The target is a band gap of 1.0 eV, within 0.1 eV. The candidates are 11 crystals that contain tin. Each is calculated in turn with PBEsol+U in Quantum ESPRESSO. All structures had been relaxed with PBEsol before this step. The following table shows the mean atomic mass for each candidate. These values are known in advance.

| candidate | mean atomic mass (u) |
|---|---|
| SnSiO4 (Cmmm) | 35.13 |
| Mg2TiSnO6 (R3) | 31.12 |
| BaSn2PbO6 (Pmm2) | 67.79 |
| MgSnO3 (R-3) | 38.20 |
| Ti2GeSnO6 (P4/mmm) | 38.31 |
| SnSiO4 (F-43m) | 35.13 |
| TiSnO3 (P4mm) | 42.91 |
| Hf3SnO8 (I-42m) | 65.18 |
| SrTi2SnO6 (P4/mmm) | 39.81 |
| Ti2SnPbO6 (P4/mmm) | 51.76 |
| BaTi2SnO6 (P4/mmm) | 44.78 |

Earlier results for crystals that contain tin show a pattern. Those with a higher mean atomic mass mostly have a smaller band gap. This guides the choice. The first candidate is SrTi2SnO6. Its band gap comes out as 1.8 eV. Too high. The next candidate needs a higher mean atomic mass. We take BaTi2SnO6, at 44.78 u. The result is 1.7 eV. This is too high. So a crystal with a higher mean atomic mass comes next. That is Ti2SnPbO6, with a mean atomic mass of 51.76 u. It gives 1.5 eV. The result lies above the target. So we move to a higher mean atomic mass. Hf3SnO8, with 65.18 u, gives 3.7 eV. The value for Hf3SnO8 moved further from the target. The tendency with mean atomic mass does not hold here. The search proceeds. To bring the value down, we move to BaSn2PbO6, which has a higher mean atomic mass (67.79 u). Its result is 0.9 eV. That is the crystal we wanted. The search took five runs.